### Matching a set c-axis lattice thermal conductivity at 300 K within crystals that contain tellurium

Candidates: 8 crystals that contain tellurium. Target: a c-axis lattice thermal conductivity at 300 K of 0.9 W/(m K), within 0.2 W/(m K). Method PET-OMat-S+D3(BJ), code UPET, one candidate per run.

Previously calculated Debye temperature for each candidate:

```
candidate           elastic Debye temperature (K)
Zn2TeS (P3m1)                              244.39
AlAgHg2Te4 (I-42m)                         151.23
Mg3TeSe2 (I-4m2)                           211.38
Zn3TeS2 (P3m1)                             281.16
MgZn2Te2Se (I-4m2)                         213.93
Cu2HgGeTe4 (I-42m)                         179.47
Zn2TeSe (I-42d)                            235.52
MgCu2GeTe4 (I-42m)                         198.86
```

Earlier results for crystals that contain tellurium show that those with a higher Debye temperature mostly have a higher c-axis lattice thermal conductivity at 300 K. This guides the choice. Starting with MgZn2Te2Se gives a c-axis lattice thermal conductivity at 300 K of 4.9 W/(m K). The result exceeds the target. Next is a crystal with a lower Debye temperature, AlAgHg2Te4 (151.23 K), which gives 0.5 W/(m K). Since the value is below the target, a candidate with a higher Debye temperature follows: Cu2HgGeTe4, at 179.47 K. Result: 1.5 W/(m K). The search ended without a match. The wanted crystal should have a Debye temperature between 151.23 K and 179.47 K. None of the untried candidates lies in this interval. Closest: AlAgHg2Te4, with 0.5 W/(m K).